Screening crystals with the chalcopyrite structure for a set band gap

Among 11 crystals with the chalcopyrite structure, we are looking for one whose band gap is 1.25 eV, to within 0.05 eV. Each candidate is calculated in turn with PBEsol in the unnamed code. The table below gives the shortest interatomic distance for each candidate, taken from earlier calculations.

| candidate | shortest distance (Å) |
|---|---|
| AgGaS2 | 2.29 |
| AgInTe2 | 2.75 |
| ZnSnP2 | 2.36 |
| CdSiP2 | 2.25 |
| ZnGeP2 | 2.33 |
| GaCuSe2 | 2.38 |
| CdGeAs2 | 2.45 |
| ZnSnAs2 | 2.45 |
| AlBN2 | 1.60 |
| GaAgSe2 | 2.43 |
| ZnSiP2 | 2.25 |

For crystals with the chalcopyrite structure, earlier results point to an opposite trend: a larger shortest interatomic distance mostly means a smaller band gap. That trend guides our choice.

The first candidate is AlBN2, and its band gap comes out at 2.69 eV.

The result is above the target. We therefore move to a larger shortest interatomic distance and try CdSiP2 (2.25 Å), which gives 1.24 eV.

With that, this crystal meets the target of 1.25 eV, and no further candidates need checking.